Aim of this experiment: find the pressure that brings the minimum direct gap of CaSe (rock salt) to 2.998 eV (tolerance 0.007 eV). Method: PBEsol+D3, as implemented in SIESTA. Keep in mind that calculations are possible at 0, 1, 2 and 4 GPa and at no other settings.

The first run, at 0 GPa, gives 3.040 eV. The first run used a setting at one end of the available range, and its result came out too high. Only settings on one side are left to try, so the next run uses 2 GPa. It gives 2.967 eV.

From a linear estimate through the two most recent runs, the target should lie at about 1.2 GPa. The next run is at 1 GPa, the nearest available setting, and gives 3.003 eV. This lies within the tolerance around the target of 2.998 eV, so the search ends after three runs.